## Finding a crystal with a given elastic constant C11 among crystals that contain barium

The goal is an elastic constant C11 of 318.44 GPa, within 6.00 GPa. The candidates are 13 crystals that contain barium. We compute them one by one using r2SCAN in VASP. Here is the formation energy of each candidate. We know these from earlier calculations.

\begin{tabular}{lr}
\hline
candidate & formation energy (eV/atom) \\
\hline
BaCrO3 (cubic perovskite) & -2.58 \\
BaWO3 (cubic perovskite) & -2.59 \\
Ba2TiSnO6 (Fm-3m) & -2.96 \\
BaRuO3 (cubic perovskite) & -2.06 \\
BaTaO3 (cubic perovskite) & -3.14 \\
BaGeO3 (cubic perovskite) & -2.36 \\
Ba2ZrPbO6 (P4/mmm) & -2.80 \\
Ba2ZrTiO6 (P4/mmm) & -3.54 \\
BaSrZr2O6 (P4/mmm) & -3.62 \\
Ba2HfTiO6 (P4mm) & -3.60 \\
Ba2TiPbO6 (Fm-3m) & -2.70 \\
BaS (rock salt) & -2.43 \\
Ba2TiSnO6 (P4mm) & -2.96 \\
\hline
\end{tabular}

Earlier results give us a hint for crystals that contain barium. Those with a higher formation energy mostly have a lower elastic constant C11. We let this guide the choice.

1. We start with BaSrZr2O6. The result is 331.25 GPa.
2. The value is above the target. Next comes a crystal with a higher formation energy: Ba2ZrTiO6, at -3.54 eV/atom. Its result is 321.38 GPa.

That result falls inside the tolerance. The search ends here with this crystal, after two runs.